This search covers 11 crystals of space group P-6m2 that contain sulfur. The goal is a maximum zone-centre phonon frequency without LO shift of 394.7 cm⁻¹, within 4.0 cm⁻¹. Candidates are calculated one at a time with GFN1-xTB in tblite. The following table gives the known mean atomic mass of every candidate.

| candidate | mean atomic mass (u) |
|---|---|
| TiMoSe2S2 | 61.0 |
| TaW3S8 | 82.4 |
| WMoSe2S2 | 83.6 |
| W3MoS8 | 75.3 |
| TaW2MoS8 | 75.1 |
| NbW3S8 | 75.1 |
| Ti3SeS2 | 47.8 |
| TaMo3S8 | 60.4 |
| TaWMo2S8 | 67.8 |
| NbMoS4 | 52.8 |
| W2Se3S | 106.1 |

The choice is guided by earlier results for crystals of space group P-6m2 that contain sulfur. In those, the mean atomic mass and the maximum zone-centre phonon frequency without LO shift mostly increase together. A higher mean atomic mass therefore points to a higher maximum zone-centre phonon frequency without LO shift.

The first calculation is for NbW3S8. It gives 446.3 cm⁻¹.

The last result is too high. We therefore try TaMo3S8, whose mean atomic mass of 60.4 u is lower. This gives 407.2 cm⁻¹.

A linear estimate from the last two results points to a mean atomic mass near 55.7 u. The closest remaining candidate is NbMoS4 (52.8 u). The result is 397.4 cm⁻¹.

The value agrees with 394.7 cm⁻¹ within the tolerance. So this crystal is the one we wanted.